**Which pressure gives MnCo2Si (Heusler) the wanted density**

Target: a density of 7.92 g/cm³, within 0.01 g/cm³, for MnCo2Si (Heusler). Setting varied: pressure. Method: PBEsol in GPAW. The accessible settings are limited to 0, 2.5, 5 and 7.5 GPa.

The search starts at 0 GPa, which gives 7.69 g/cm³. The value so far is too low. Since pressure raises the density, the next run uses 2.5 GPa, which gives 7.77 g/cm³. A straight line through the last two runs reaches the target at about 7.2 GPa. The nearest available setting, 7.5 GPa, gives 7.92 g/cm³. This is within the tolerance, so the search ends.

The runs, in the order performed, are as follows.

| pressure (GPa) | density (g/cm³) |
|---|---|
| 0 | 7.69 |
| 2.5 | 7.77 |
| 7.5 | 7.92 |